The effective hole mass across crystals of space group P4/nmm that contain oxygen and how to hit a target

To find which of 8 crystals of space group P4/nmm that contain oxygen has an effective hole mass of 1.08 mₑ within 0.03 mₑ, we run rev-vdW-DF2 calculations in VASP 6.6.1, one candidate at a time. Each candidate's minimum direct gap has been calculated before, and the values are gathered here.

```
candidate	minimum direct gap (eV)
GeO	1.87
Bi2S2O	0.91
MgCdO2	1.43
MgPbO2	1.80
ZnSnO2	1.53
BiClO	2.91
BaSnO2	2.32
BiBrO	2.29
```

Earlier results for crystals of space group P4/nmm that contain oxygen show that those with a larger minimum direct gap mostly have a larger effective hole mass, which helps guide the choice here.

The search opens with MgCdO2, and its effective hole mass is 0.79 mₑ.

The value falls short, so we move to GeO, with a larger minimum direct gap of 1.87 eV, and obtain 1.35 mₑ.

A linear estimate through the two most recent results gives a minimum direct gap of about 1.66 eV. Of the candidates still available, ZnSnO2 lies nearest at 1.53 eV, and its result is 0.68 mₑ.

The last two results, joined by a straight line, suggest a minimum direct gap of about 1.73 eV. The closest remaining match is MgPbO2, with 1.80 eV, giving 1.09 mₑ.

That meets the target: MgPbO2 gives 1.09 mₑ, after four runs in total.